This entry records the search for the share of Sn replaced by Tl at which the density of states near the Fermi level of SnO (P4/nmm) reaches 0.02 states/eV per atom, within 0.01 states/eV per atom. Each run is an HSE06 calculation performed in the unnamed plane-wave code. The structural parameters on which these values rest were obtained in an earlier relaxation with r2SCAN+rVV10. Calculations are available only at the following settings: 0, 5, 12.5 and 25 %.

At 25 %, the initial calculation yields 0.13 states/eV per atom. At the extreme setting used first, the value was too high. This leaves only the settings on one side to be tried. The run at 12.5 % gives 0.09 states/eV per atom. Since the value approached the target without reaching it, the next setting, 0 %, lies further in the same direction. The result is 0.02 states/eV per atom. With this result inside the tolerance, the search is complete after three runs.